Target: an elastic constant C13 of 110.84 GPa within 4.00 GPa. Candidates: 9 crystals of space group I4/mmm. Calculations: PBEsol, the unnamed code, one at a time. For each candidate, the formation energy is already available from earlier calculations:

```json
[
  {"candidate": "SrCu2S2", "formation energy (eV/atom)": -0.9650},
  {"candidate": "Ti6Ta", "formation energy (eV/atom)": 0.0908},
  {"candidate": "LaScPb", "formation energy (eV/atom)": -0.5213},
  {"candidate": "ThFe2Si2", "formation energy (eV/atom)": -0.7786},
  {"candidate": "Zr4CN3", "formation energy (eV/atom)": -1.7179},
  {"candidate": "V4Pd5", "formation energy (eV/atom)": -0.2041},
  {"candidate": "InPd3", "formation energy (eV/atom)": -0.4622},
  {"candidate": "Al2Co", "formation energy (eV/atom)": -0.4304},
  {"candidate": "V3Cu2", "formation energy (eV/atom)": 0.0141}
]
```

For crystals of space group I4/mmm, earlier results indicate that formation energy and elastic constant C13 mostly rise together: a higher formation energy usually means a higher elastic constant C13. The next candidate is picked on this basis.

First candidate: ThFe2Si2, with an elastic constant C13 of 106.50 GPa. Since the last result is too low, the next candidate has a higher formation energy: LaScPb, at -0.5213 eV/atom, giving 35.12 GPa. The result for LaScPb moved away from the target, against the rule of thumb. So formation energy is not all that counts. The search continues. Since the last result is too low, the next candidate has a higher formation energy: Ti6Ta, at 0.0908 eV/atom, giving 110.30 GPa. The target is 110.84 GPa, and this crystal meets it. Total: three runs.